The question to be answered is at which strain along [100] under uniaxial stress the transverse strain of Mg3HgTe3S (Pmm2) reaches -0.310 %, within 0.030 %. It is answered by calculations with PET-MAD-S 1.6 in UPET. It is assumed that runs are possible at -1, -0.5, +0.5 and +1 % and at no other settings.

At -0.5 %, the calculation yields 0.196 %. The next setting is fixed by the observation that a crystal that is stretched in one direction usually shrinks across it. As the present value is too high, the run is made at +0.5 %. It gives -0.148 %. A straight-line estimate from the last two runs gives approximately +0.97 %. The nearest possible setting, +1 %, is taken, and a value of -0.315 % results. At +1 %, a value of -0.315 % is found, which meets the target. The search is therefore complete.